Searching crystals that contain oxygen for a target density

Here the question is which of 11 crystals that contain oxygen gives a density of 6.19 g/cm³. A deviation of 0.20 g/cm³ is allowed. The density is calculated candidate by candidate, using SevenNet-0 in SevenNet 0.13.0.

Each candidate comes with a known mean atomic mass. The values are listed here.

| candidate | structure | mean atomic mass (u) |
|---|---|---|
| LaLu5Al2O12 | Cm | 63 |
| LiCdPO4 | Pnma | 31 |
| ScGaO3 | cubic perovskite | 33 |
| TaAlO4 | I4_1md | 45 |
| Sr2ZrSnO6 | P4/mmm | 48 |
| Ta2CoO6 | P4_2/mnm | 57 |
| Ba2TiNbO6 | P4/mmm | 51 |
| LiNiO2 | P4/mmm | 24 |
| PbSb2O6 | P-31m | 61 |
| HfSnCO | R3m | 81 |
| Ba2ZrTaO6 | Fm-3m | 64 |

Among crystals that contain oxygen, a higher mean atomic mass mostly goes with a higher density. Earlier results show this. We use it to pick the next candidate.

1. The first calculation is for HfSnCO. It gives a density of 7.62 g/cm³.
2. The result is above the target. A crystal with a lower mean atomic mass is needed. Ba2ZrTaO6 has a mean atomic mass of 64 u, and it gives 7.23 g/cm³.
3. The value is too high. The next crystal, Sr2ZrSnO6, has a lower mean atomic mass: 48 u. It gives 5.56 g/cm³.
4. That is too low. So the next crystal should have a higher mean atomic mass. The choice is Ta2CoO6, with a mean atomic mass of 57 u. It gives 8.09 g/cm³.
5. The last two results define a straight line. That line meets the target at a mean atomic mass near 50 u. So Ba2TiNbO6 is next, at 51 u. It yields 6.16 g/cm³.

This is the crystal we were looking for.